Locating a wanted minimum direct gap among crystals that contain germanium

We look for the crystal among 14 crystals that contain germanium whose minimum direct gap is 3.83 eV, within 0.20 eV, and calculate the minimum direct gap of one candidate at a time with PBE in CP2K. We take the geometries from an earlier relaxation with r2SCAN.

The table below lists the mean atomic mass of each candidate, which is already known.

| candidate | mean atomic mass (u) |
|---|---|
| Hf4SiGeSn2O16 (P-4m2) | 54.5 |
| W2SiGeO8 (Imm2) | 49.7 |
| Ge4SnTe4Se (Cm) | 99.9 |
| SiGe (P-6m2) | 50.4 |
| Si3Ge3N8 (P31c) | 29.6 |
| Mg2SiGeO6 (R3) | 24.5 |
| SiGeO4 (P321) | 27.5 |
| ZrSiGe2O6 (Amm2) | 36.1 |
| HfTiGe2O6 (P4/mmm) | 46.8 |
| Zn2GeSnO6 (C2/m) | 41.8 |
| Ge2SnTe2Se (P3m1) | 99.7 |
| Si3GeO8 (Fmm2) | 23.7 |
| GeO2 (Fd-3m) | 34.9 |
| GeO2 (P4_12_12) | 34.9 |

The search draws on a trend among crystals that contain germanium: in earlier results, those with a higher mean atomic mass mostly show a smaller minimum direct gap.

A calculation for Si3GeO8, the first candidate, yields 4.96 eV.

The value lies above the target, and Zn2GeSnO6, with a higher mean atomic mass of 41.8 u, comes next. The calculation yields 1.57 eV.

A straight line through the last two results puts the target at a mean atomic mass of about 29.7 u. Of the candidates left, Si3Ge3N8 comes nearest with 29.6 u, and it gives 3.73 eV.

The search therefore ends with this crystal, after three runs.